For K4NaCl5 (C2/m), the biaxial strain in the (001) plane was sought at which the minimum direct gap equals 4.843 eV to within 0.009 eV, using CP2K with PBE. Calculations are available only at -2, -1, 0, +1 and +2 %.

An initial calculation at -1 % resulted in 5.006 eV. As the result lies above the target and the trend is not yet known, a second point was calculated at -2 %, with the result 5.027 eV. The step was in the wrong direction. A run at +1 %, on the other side, resulted in 4.911 eV. Joining the last two results by a straight line puts the target at roughly +2.8 %. At +2 %, the nearest available setting, the result was 4.846 eV. This lies within the tolerance, and the search was completed.

The following table collects every run described in this section, ordered as they were made.

```
strain (%)  minimum direct gap (eV)
-1                            5.006
-2                            5.027
1                             4.911
2                             4.846
```